# ZrPtAs2Cl2 (P2/m): the pressure at which a target density is reached

This page records a search for the pressure that gives ZrPtAs2Cl2 (P2/m) a density of 7.077 g/cm³, within 0.040 g/cm³. All runs were made with PBE+D3(BJ) in VASP 6.6.1. No settings other than 0, 1.5, 3, 4.5 and 6 GPa are accessible for the runs.

At 0 GPa, a value of 6.593 g/cm³ is found in the first run. Because pressure raises the density, a value that is too low indicates on which side the next setting should lie. The setting 1.5 GPa was taken and yielded 6.844 g/cm³.

About 2.9 GPa is obtained as a linear estimate from the last two runs. 3 GPa is the nearest setting available, and 7.056 g/cm³ is found there. With this, the target of 7.077 g/cm³ is met within the tolerance, and the search is ended.

For reference, all runs are collected below in the order in which they were made.

| pressure (GPa) | density (g/cm³) |
|---|---|
| 0 | 6.593 |
| 1.5 | 6.844 |
| 3 | 7.056 |